The aim here is to find, among 8 films that contain hafnium, one with a density of states near the Fermi level of 2.14 states/eV per atom to within 0.02 states/eV per atom. Each candidate is calculated in turn using PBEsol in the unnamed code. From earlier calculations, we have the following values of mean nearest-neighbour distance for the candidates.

| candidate | crystal structure | film | mean nearest-neighbour distance (Å) |
|---|---|---|---|
| HfCoNiSi2(010) | C2/m | 5.5 Å | 2.304 |
| HfTi2CN2(010) | Imm2 | 8.7 Å | 2.077 |
| Hf3Si2(101) | P4/mbm | 6.4 Å | 2.591 |
| Hf2Mn5Pd3Ge5(10-10) | – | 10 Å, Hf at the surface | 2.576 |
| ZrHf2MoPb2(001) | Immm | 22.7 Å | 2.916 |
| Sr2HfRuO6(100) | I4/m | 8.4 Å | 2.053 |
| HfPtSi2(010) | Pmn2_1 | 22.8 Å | 2.536 |
| RaHf2(110) | – | 11 Å, Hf at the surface | 2.951 |

The choice is guided by earlier results for films that contain hafnium: those whose mean nearest-neighbour distance is larger mostly have a density of states near the Fermi level that is higher.

First up is HfCoNiSi2(010), which gives 0.92 states/eV per atom.

The value falls short, so we move to RaHf2(110), with a larger mean nearest-neighbour distance of 2.951 Å, and obtain 2.13 states/eV per atom.

That makes it the crystal the search was after, and it ends after two runs.